Calculations with PBEsol in SIESTA were used to find, among 15 crystals that contain bismuth, one whose formation energy is -1.93 eV/atom, within 0.10 eV/atom. One candidate was calculated at a time. The mean atomic mass is already known for every candidate and is listed below:

```
candidate           structure  mean atomic mass (u)
NaYBi                  I4/mmm                106.96
Ga2InBi2P                P3m1                117.20
SrCaFeBiO6              F-43m                 48.85
TiRuBi2O6              P4/mmm                 66.29
SrLaBi                   Imm2                145.17
SrFeSnBi               I4/mmm                117.79
InBi2N3                  Immm                 95.80
LaV2BiO6                  R32                 54.58
Mn3Cu3BiSb2              P3m1                 89.77
Ca4Bi2PN                 Amm2                 77.91
Ni3Bi4                   C2/m                144.57
ScBi                rock salt                126.97
NiBiO3       cubic perovskite                 63.13
LaAl2BiO6               Fm-3m                 49.78
SrFePbBi               I4/mmm                139.91
```

The candidates were chosen with the help of earlier results for crystals that contain bismuth, in which a higher mean atomic mass mostly goes together with a higher formation energy.

The first calculation was done for Ca4Bi2PN and gave a formation energy of -0.90 eV/atom. Too high a result was obtained, and the next candidate, SrCaFeBiO6, was picked for its lower mean atomic mass of 48.85 u. Its result is -1.92 eV/atom. This lies within the tolerance, and the search was stopped after two runs, with this crystal as the result.